Using HSE06 in the unnamed code, we calculate the minimum direct gap of 11 crystals that contain tellurium one after the other until one of them comes within 0.080 eV of 2.215 eV.

The candidates and their formation energy, as known from earlier calculations, are these:

```
candidate          formation energy (eV/atom)
Sn5PbTe6 (C2/m)                         -0.30
GaCuTe2 (I-42d)                         -0.43
SnPb6Te7 (R-3m)                         -0.44
ZnCuAgSiTe4 (I-4)                       -0.28
MgZnTe2 (I-42d)                         -0.82
Zn5Te2Se3 (R3m)                         -0.74
Ga2Cu2Te3S (C2)                         -0.48
Al2TeSeS (Cc)                           -0.95
HgCdTe2 (P3m1)                          -0.44
AlGaTe5 (I-4)                           -0.36
AlAuTe2 (I-42d)                         -0.41
```

In crystals that contain tellurium, as earlier results show, the minimum direct gap mostly decreases as the formation energy becomes higher. This served as our guide in the search.

1. We start with Zn5Te2Se3, which gives 1.472 eV.
2. The last result falls short, so we go to Al2TeSeS, where the formation energy is lower (-0.95 eV/atom). The calculation gives 3.566 eV.
3. A linear estimate from the last two results gives a formation energy of about -0.81 eV/atom. The closest remaining candidate is MgZnTe2, at -0.82 eV/atom. It gives 2.696 eV.

It is worth recording how this search ended. The runs completed so far, read alongside the search rule, indicate that the crystal we are looking for should have a formation energy between -0.82 eV/atom and -0.74 eV/atom. None of the remaining candidates lies in that window, so the search closes without a result. Of the crystals computed, MgZnTe2 came closest, with 2.696 eV.